At which share of Se replaced by S does the band gap of Bi2TeSe2 (R-3m) reach 0.88 eV, within 0.03 eV? Calculations with GAM in VASP are used to answer this. Before these calculations, all structures were relaxed with HSE06+D3. Calculations are available at 0, 33.3, 66.7, 83.3 and 100 % and at no other settings.

At 83.3 %, the starting point, the result is 1.37 eV. Because one result cannot indicate the direction, and this one lies above the target, a second point at 66.7 % is calculated. It comes out at 1.28 eV.

That step was in the right direction, though too short. Going on to 33.3 % gives 1.09 eV. Still short of the target after a step in the correct direction, the search continues at 0 %, which gives 0.89 eV. With this result inside the tolerance, the search stops here, having taken four runs.